The question is which of 10 crystals that contain palladium comes within 8.0 cm⁻¹ of a maximum zone-centre phonon frequency without LO shift of 188.5 cm⁻¹. Calculations with MACE-MPA-0 in MACE 0.3.16 check one candidate at a time.

The mean atomic mass of each candidate, known beforehand, appears below.

```
candidate	structure	mean atomic mass (u)
Co3Pd	P-6m2	71
FePd	CsCl type	81
La4ZnPdO8	C2/m	61
Co3PdSi4	R3	49
Ni3PdSiGe	P2_1/m	64
NiAuPd2Ge2	P-6m2	102
Pd2Pt	I4/mmm	136
Ti2AgPd	Pmm2	78
PdIrSi2	Pmc2_1	89
AuPd3	Cu3Au type	129
```

For crystals that contain palladium, earlier results link a higher mean atomic mass to a lower maximum zone-centre phonon frequency without LO shift in most cases. The search uses this to pick candidates.

We start with Ni3PdSiGe. Its maximum zone-centre phonon frequency without LO shift comes out as 353.9 cm⁻¹.

That is too high, so the next candidate has a higher mean atomic mass: PdIrSi2, at 89 u. It gives 373.7 cm⁻¹.

The rule of thumb fails for PdIrSi2, whose result lies further from the target. Other factors than the mean atomic mass matter too. Since the value is too high, we choose AuPd3, whose mean atomic mass is higher at 129 u. Its result is 182.7 cm⁻¹.

That is within the tolerance, so this crystal is the one sought. The search stops here.